For Si7Ge3 (Imm2), the share of Ge replaced by C is varied until the density comes to 3.09 g/cm³, within 0.02 g/cm³. The calculations use PET-OMAD-S in UPET 0.3.1. Runs are possible at 0, 33.3, 66.7 and 100 % only.

Starting at 0 % gives 3.32 g/cm³.

The value from the first run, taken at a range limit, exceeds the target. The search continues on the one open side with 33.3 %, which gives 3.26 g/cm³.

Not yet far enough. The search continues to 100 %, where the result is 2.85 g/cm³.

The last two results, joined by a straight line, reach the target at about 61 %. At 66.7 %, the nearest available setting, the result is 3.10 g/cm³.

That meets the target of 3.09 g/cm³. Search complete.